Tuning the density of ZrSi2 (Cmcm) by biaxial strain in the (001) plane

The question was at which biaxial strain in the (001) plane the density of ZrSi2 (Cmcm) reached 4.87 g/cm³, within 0.01 g/cm³. I answered it with calculations using SevenNet-l3i5 in SevenNet. The calculations could only be run at -1, -0.5, 0, +0.5 and +1 %.

The starting point was 0 %, and the run there gave 4.84 g/cm³. With the result too low, I used the fact that stretching a crystal usually lowers its density to pick the side of the next step. -1 % gave 4.90 g/cm³.

Drawing a straight line through the last two results put the target at roughly -0.50 %, so I ran the closest available setting, -0.5 %. It gave 4.87 g/cm³. That matched the target of 4.87 g/cm³ within the tolerance, so I stopped.